This search covers 12 crystals of space group P31m. The goal is a longitudinal speed of sound of 5.0 km/s, within 0.2 km/s. Candidates are calculated one at a time with PBEsol in VASP 6.6.1.

The mean nearest-neighbour distance of each candidate was calculated earlier. The next table gives these values.

```
candidate    mean nearest-neighbour distance (Å)
Sc2AlIn3N6                                 2.020
AlGa2In3Sb6                                2.701
Al6As5N                                    2.223
Hg6TeS5                                    2.571
Al2GaAg3S6                                 2.400
AlB5N6                                     1.588
Si6SnC5                                    1.833
Cd6TeS5                                    2.546
Cd6Te5S                                    2.692
Zn6TeS5                                    2.344
Ga3B3As5N                                  1.973
GeSn5C6                                    2.091
```

The choice is guided by earlier results for crystals of space group P31m. In those, the mean nearest-neighbour distance and the longitudinal speed of sound mostly move in opposite directions. A larger mean nearest-neighbour distance therefore points to a lower longitudinal speed of sound. Sc2AlIn3N6 is calculated first. Its longitudinal speed of sound is 6.4 km/s. Too high. We move to a larger mean nearest-neighbour distance and choose Al6As5N (2.223 Å). The result is 6.1 km/s. The result is above the target. The next candidate should have a larger mean nearest-neighbour distance. We take Al2GaAg3S6, whose mean nearest-neighbour distance is 2.400 Å. It gives 5.1 km/s. The result is close enough to the target. This crystal is the answer.